### Screening crystals that contain antimony for a target maximum zone-centre phonon frequency without LO shift

The search is for a crystal among 13 crystals that contain antimony whose maximum zone-centre phonon frequency without LO shift is 162.1 cm⁻¹ within 9.0 cm⁻¹. Calculations with rVV10 in the unnamed plane-wave code are done for one candidate at a time.

The following table lists the previously calculated volume per atom of each candidate.

```
candidate     structure  volume per atom (Å³)
SbTeI              P3m1                37.258
TaSbS4            P-6m2                21.820
InSbS              C2/m                30.240
GeBi3SbTe7         P3m1                34.344
VSbS4             P-6m2                20.875
AlGaB2Sb4          Pmm2                26.696
Ga3GeSbSe7         P3m1                24.102
Ge2BiSbTe5         P3m1                32.445
NbSbS4            P-6m2                21.818
YGe2SbTe5          P3m1                31.691
NbSbSe4           P-6m2                25.128
In2Bi2Sb2Te9       C2/m                34.252
AlGaSbAs           P3m1                27.349
```

Earlier results for crystals that contain antimony indicate that those with a larger volume per atom mostly have a lower maximum zone-centre phonon frequency without LO shift, and the choice was guided by this.

The first candidate is NbSbSe4, for which a maximum zone-centre phonon frequency without LO shift of 247.5 cm⁻¹ is obtained. As the result is above the target, AlGaSbAs was chosen next for its larger volume per atom (27.349 Å³). This gives 336.2 cm⁻¹. The rule of thumb fails for AlGaSbAs, whose result is further from the target. This shows that volume per atom is not the whole story, and the search continues. To bring the result down, In2Bi2Sb2Te9 was tried, having a larger volume per atom of 34.252 Å³. It gives 145.0 cm⁻¹. This is too low, so a crystal with a smaller volume per atom is taken next: Ge2BiSbTe5, with a volume per atom of 32.445 Å³. It gives 155.9 cm⁻¹. This crystal is thus the one that was sought, found after four runs.